Screening the density of crystals that contain zirconium

Among 11 crystals that contain zirconium, we seek one whose density is 9.146 g/cm³ within 0.200 g/cm³, calculating candidates one by one with PBE in VASP. The table gives the known mean atomic mass of every candidate.

| candidate | mean atomic mass (u) |
|---|---|
| ZrHfTi2O8 (P2/m) | 41.1 |
| ZrHfNb2S8 (P2/m) | 59.3 |
| ZrHf3O8 (C2/c) | 62.9 |
| ZrHfS4 (Pmmn) | 66.3 |
| Zr4Ti2NbN7 (R-3m) | 46.5 |
| ZrHfAlAsTe2 (P-4m2) | 104.5 |
| Ba2ZrRuO6 (Fm-3m) | 56.3 |
| ZrSi2N4 (I-42d) | 29.1 |
| ZrTiSe4 (Cmmm) | 75.8 |
| ZrPtSi (half-Heusler) | 104.8 |
| ZrSi4Ge2C3 (P3m1) | 38.5 |

Earlier results for crystals that contain zirconium show that those with a higher mean atomic mass mostly have a higher density, and this guides the choice of candidates. The first candidate is Zr4Ti2NbN7, with a density of 6.886 g/cm³. With the result below the target, the search moves to a higher mean atomic mass and takes ZrTiSe4 (75.8 u), which gives 5.035 g/cm³. The step to ZrTiSe4 led away from the target, against the rule of thumb, so the mean atomic mass cannot be the whole story. The search carries on. Since the result falls short of the target, the next choice is ZrPtSi, whose mean atomic mass of 104.8 u is higher. It yields 9.063 g/cm³. This is the crystal that matches 9.146 g/cm³, found after three runs.